A screen of crystals of space group C2/c by band gap

Here the question is which of 11 crystals of space group C2/c gives a band gap of 0.70 eV. A deviation of 0.10 eV is allowed. The band gap is calculated candidate by candidate, using PBE in VASP 6.6.1.

The table below shows the formation energy for each candidate. These values come from earlier calculations.

```
candidate   formation energy (eV/atom)
TaNbH2O6                       −2.2143
Li6Hf2S7                       −1.4532
Hg2As3I                        −0.1083
CuSbS2                         −0.2213
Li6Hf2Se7                      −1.2692
GaAuS3                         −0.1748
BaSrZrHfO6                     −3.3534
Zr2CN                          −1.3913
Li6Hf2O7                       −2.6698
K3GaP2                         −0.3887
HfTaWC3                        −0.5168
```

The choice is guided by earlier results. In crystals of space group C2/c, the formation energy and the band gap mostly move in opposite directions. A higher formation energy points to a smaller band gap.

First comes BaSrZrHfO6. Its result is 3.58 eV. Too high. The next candidate needs a higher formation energy. That is Li6Hf2Se7, at −1.2692 eV/atom. Its result is 1.56 eV. Draw a straight line through the last two results. It reaches the target near a formation energy of −0.3819 eV/atom. The closest remaining candidate is K3GaP2, with −0.3887 eV/atom. Its result is 1.28 eV. The result is above the target. A crystal with a higher formation energy is needed. Hg2As3I has a formation energy of −0.1083 eV/atom, and it gives 0.63 eV. The search ends here. This crystal is the one sought.